This section searches 14 crystals with the zinc-blende structure for a lattice parameter a of 5.5036 Å within 0.0600 Å. Each candidate is calculated in turn with SevenNet-l3i5 in SevenNet 0.13.0.

Each candidate comes with a known mean atomic mass, collected in the table below.

| candidate | mean atomic mass (u) |
|---|---|
| AlAs | 50.95 |
| InN | 64.41 |
| CuI | 95.22 |
| CuO | 39.77 |
| BP | 20.89 |
| LiCl | 21.20 |
| NiGe | 65.66 |
| GaN | 41.87 |
| WC | 97.93 |
| GaAs | 72.32 |
| GaP | 50.35 |
| AlN | 20.49 |
| PdSe | 92.70 |
| InP | 72.90 |

For crystals with the zinc-blende structure, earlier results link a higher mean atomic mass to a mostly larger lattice parameter a, and the search relies on this link.

We begin with AlAs, which gives 5.7348 Å. The result is too high. A lower mean atomic mass points to GaN, with 41.87 u, and the calculation gives 4.5484 Å. Drawing a straight line through the two latest results, we expect the target at a mean atomic mass of about 49.18 u. We take GaP, at 50.35 u the closest left, and obtain 5.5053 Å. With this value within the tolerance, the search has found its crystal after three runs.